A worked example: the mean nearest-neighbour distance of GeSiC2 (R3m) as a function of the biaxial strain in the (11-20) plane

Using optB88-vdW in CP2K 2026.2, we will search for the biaxial strain in the (11-20) plane at which the mean nearest-neighbour distance of GeSiC2 (R3m) comes to 1.924 Å, allowing a deviation of 0.001 Å. Before you choose, check which settings are available. The calculations exist only for -1, -0.5, 0, +0.5 and +1 %.

Our first try is at 0 %, and it gives 1.914 Å. So far the value is too low. Since stretching a crystal usually moves its atoms apart, the next setting should lie on the side this points to, so we try +0.5 %. It gives 1.919 Å. A straight line through the last two runs reaches the target at about +1.00 %. The nearest available setting is +1 %, which gives 1.924 Å. Since this lies within the tolerance, no further runs are needed.